# Finding a crystal with a target effective hole mass among crystals that contain zirconium

I looked for a crystal among 13 crystals that contain zirconium whose effective hole mass is 1.9 mₑ to within 0.1 mₑ, computing one at a time with PBE in the unnamed code. Earlier calculations give the minimum direct gap of each candidate:

```
candidate   structure  minimum direct gap (eV)
Zr2GeO6         P-3m1                     2.26
Zr2HfSnO8       I-42m                     3.72
ZrHfTi2O8        Pmmm                     1.91
SrZrAg2Se4       Cmm2                     1.18
ZrTi2Pb3O9      P-3m1                     2.27
NaLaZr2O6          Cm                     3.78
ZrTiZn2O6        C2/m                     2.52
ZrSnPb2O6        Pmm2                     2.20
NaScZr2O6        Amm2                     3.67
Zr3TiSe8         Amm2                     0.72
ZrO2           Pca2_1                     3.98
ZrHf2SnO8       I-42m                     3.74
ZrSiO4           P2_1                     2.38
```

Going by past results for crystals that contain zirconium, those with a larger minimum direct gap mostly show a larger effective hole mass, and the candidate is chosen accordingly. First candidate ZrSiO4, result 1.7 mₑ. Fell short. Next, NaScZr2O6, whose minimum direct gap is larger at 3.67 eV, gives 1.9 mₑ. It matches 1.9 mₑ, which ends the search after two runs.